Reaching a target volume per atom in Ti (hcp) by adjusting the biaxial strain in the (11-20) plane

Using r2SCAN-L in VASP, we look for the biaxial strain in the (11-20) plane that brings the volume per atom of Ti (hcp) to 17.255 Å³, with a tolerance of 0.010 Å³. The available settings are limited to -0.5, 0, +0.5 and +1 %.

At -0.5 %, the first calculation yields 17.171 Å³. Our current value is too low, and stretching a crystal usually gives it more volume. The search therefore moves to 0 %, which gives 17.260 Å³. This is close enough to the target, and no further runs are needed.